The band gap of PbTiO3 (Amm2) as a function of biaxial strain in the (100) plane, and where it hits the target

The aim is to find the biaxial strain in the (100) plane at which PbTiO3 (Amm2) has a band gap of 2.20 eV, to within 0.01 eV. The runs use optB88-vdW in SIESTA 5.4.2. Before these calculations, the structures were relaxed with PBE. We can only run the calculations at -3, -2, -1 and 0 %.

First setting: 0 %. Result: 2.27 eV.
The value from the first run, made at the extreme setting, is too high. With only one direction left, we take -1 % next. The result is 2.19 eV.
This meets the target of 2.20 eV within the tolerance. The search is complete.